# Adjusting the pressure to reach a required density of Cr2GaCo (Heusler)

At which pressure does the density of Cr2GaCo (Heusler) come to 7.804 g/cm³, within 0.010 g/cm³? This was determined from PBE calculations in VASP. The available settings are limited to 0, 1.5, 3, 4.5 and 6 GPa.

The first run, at 6 GPa, gives 7.843 g/cm³. The value so far is too high. Since pressure raises the density, the next run uses 4.5 GPa, which gives 7.776 g/cm³. No available setting reaches the target of 7.804 g/cm³ within tolerance. It is bracketed by the neighbouring settings 4.5 GPa and 6 GPa, of which 4.5 GPa is closer, with 7.776 g/cm³. From a straight line between the two results, the target would be met at about 5.1 GPa.